# Finding the biaxial strain in the (0001) plane at which Ga4Tl4Se5S3 (P3m1) reaches a target mean nearest-neighbour distance

Target: a mean nearest-neighbour distance of 2.5532 Å ± 0.0020 Å for Ga4Tl4Se5S3 (P3m1). Runs with PET-MAD-S 1.6+D3(BJ) in UPET 0.3.1 vary the biaxial strain in the (0001) plane until the target is met. Runs are possible only at -2, -1, 0, +1 and +2 %.

We start at 0 % and get 2.5448 Å. With the value too low, the search turns to +1 %, because stretching a crystal usually moves its atoms apart. The run gives 2.5538 Å.

That is within the tolerance. The search ends after two runs. To reach 2.5532 Å exactly, interpolation suggests a setting of about +0.93 %.